Task: find the biaxial strain in the (0001) plane at which MgZn7Se2S6 (P3m1) has a density of 4.02 g/cm³ (tolerance 0.02 g/cm³). Method: r2SCAN, in VASP 6.6.1. Restriction: the setting is limited to -3, -1.5, 0, +1.5 and +3 %.

The first run is at 0 % and gives 4.18 g/cm³.
It is known that stretching a crystal usually lowers its density. With the value too high, the search moves to +3 %, which gives 4.01 g/cm³.
This is close enough to the target, and the search ends here after two runs.